Which of these 14 crystals of space group Imm2 that contain platinum has a bulk modulus of 234.9 GPa, within 7.0 GPa? We'll check them one by one, using MACE-MPA-0 in MACE. Here is what earlier calculations give for the formation energy of each candidate.

```
candidate    formation energy (eV/atom)
CoNiPtSi6                         -0.42
La2AlPtSi2                        -0.94
EuAlPtGe2                         -0.76
NbNiPt                            -0.51
Al2CoPt                           -0.76
NiPtMo                            -0.25
NiPtRuSi6                         -0.39
Co3PtRuSi10                       -0.44
VNiPt                             -0.43
MgHfFe2Pt2                        -0.52
FeCoPt                            -0.10
CoPt                              -0.07
Al2CoPt2                          -0.54
LaSmPt2Rh2                        -0.92
```

In crystals of space group Imm2 that contain platinum, earlier results link the two. A higher formation energy mostly means a higher bulk modulus. We let that steer the choice.

First candidate: NbNiPt. Result: 218.4 GPa. That's below the target. We go for a higher formation energy: Co3PtRuSi10, with -0.44 eV/atom. Result: 165.3 GPa. The rule of thumb didn't hold for Co3PtRuSi10. Its result is further from the target. The formation energy alone doesn't decide it. We carry on. Since the result is below the target, the next candidate should have a higher formation energy. We pick FeCoPt (-0.10 eV/atom), which gives 201.8 GPa. Below target. Next is CoPt, whose formation energy is higher, at -0.07 eV/atom. We get 238.8 GPa. That does it. The value for CoPt is 238.8 GPa, within range of 234.9 GPa.